Which of 11 crystals that contain aluminium has an effective hole mass of 0.554 mₑ, within 0.050 mₑ? The effective hole mass is calculated with LDA in CP2K 2026.2, one candidate at a time. The structures were not relaxed with the method used here but were obtained earlier with PBEsol.

The table below gives the minimum direct gap of every candidate, taken from earlier calculations.

```
candidate            minimum direct gap (eV)
Sc2Al3B3N8 (Pm)                         2.08
AlGa3In2N6 (P31m)                       1.27
Al2GaB2N5 (R3m)                         3.65
Al2InN3 (Cmc2_1)                        2.34
Al4GaAs5 (R3m)                          1.15
Sc2AlInS6 (R3)                          1.33
GaAlAs2 (P3m1)                          0.72
Al4Sb3As (Cm)                           0.77
Al3Ga2In2P7 (I-4m2)                     1.48
ScAlGaN3 (P3m1)                         1.91
LaScAlBiO6 (Pm)                         1.92
```

Earlier results for crystals that contain aluminium show that those with a larger minimum direct gap mostly have a larger effective hole mass. This guides the choice of candidates.

The first candidate is Al2GaB2N5. Its effective hole mass comes out as 0.709 mₑ.

A candidate with a smaller minimum direct gap should bring the value down. The next one is Al2InN3, whose minimum direct gap is 2.34 eV, and it gives 0.570 mₑ.

This matches the target of 0.554 mₑ within the tolerance. The crystal sought has been found.